**How we picked a crystal by its substitution energy from iron-doped crystals that contain phosphorus**

Among 10 iron-doped crystals that contain phosphorus, we looked for a crystal whose substitution energy came to 1.09 eV, to within 0.06 eV, running PBEsol in the unnamed code for one candidate at a time.

Earlier calculations had already given us the change in volume per atom of all the candidates. They are listed here.

```
candidate     crystal structure                                                                defect  change in volume (%)
HgPt5P                   P4/mmm                                            Fe-doped, cell of 28 atoms                 -0.49
Cr2WP3                    P-6m2                                            Fe-doped, cell of 24 atoms                 -0.02
CuPN2                     I-42d                                            Fe-doped, cell of 32 atoms                  0.06
Al4SbP3                     R3m                                            Fe-doped, cell of 32 atoms                 -1.04
AlGa2SbP2                  Imm2  Fe-doped, −2.25% biaxial strain in the (001) plane, cell of 30 atoms                  0.18
InP                 zinc blende                                            Fe-doped, cell of 32 atoms                 -2.26
CaZnNiP2                  I-4m2                                            Fe-doped, cell of 25 atoms                  0.03
AlGaIn2As2P2               Fmm2                                            Fe-doped, cell of 32 atoms                 -0.79
MoP                     WC type                                            Fe-doped, cell of 36 atoms                 -0.80
GaIn3P4                    Amm2                                            Fe-doped, cell of 32 atoms                 -0.78
```

Among iron-doped crystals that contain phosphorus, earlier results showed a larger change in volume per atom mostly going with a lower substitution energy, and that guided which candidate we picked.

Our first calculation was for Fe-doped GaIn3P4 and gave a substitution energy of 1.83 eV.

It was too high, so we went for a crystal with a larger change in volume per atom. That was Fe-doped CuPN2, at 0.06 %, and it came out at 1.08 eV.

That result met the target, and we were done after two runs.